Using EV93 in VASP, we calculate the electronic permittivity of one candidate after another from 8 crystals that contain selenium until one comes within 0.20 of 5.36. Before these calculations, the structures were relaxed with r2SCAN.

Earlier calculations give the minimum direct gap for every candidate, as set out in the following table.

```
candidate	structure	minimum direct gap (eV)
Mg2CdSeS2	Cmc2_1	3.1
MgAl2Se4	I-42m	2.8
MgGa2Se4	I-42m	1.8
Sr2Cu2SeSF2	P4mm	1.9
Al2GeSe	I-42d	1.8
Sr2Li2SeSF2	P4mm	3.9
AlAgSe2	P3m1	1.5
GeSe2	I-42d	2.3
```

Among crystals that contain selenium, a larger minimum direct gap has mostly gone together with a lower electronic permittivity in earlier results, and this is used to choose among the candidates.

The search begins with MgGa2Se4, for which the calculation gives 5.88. That is too high, so the next candidate is a crystal with a larger minimum direct gap: Sr2Cu2SeSF2, whose minimum direct gap is 1.9 eV. It gives 5.27. So Sr2Cu2SeSF2 is the crystal sought, with a value of 5.27 against 5.36, found after two runs in all.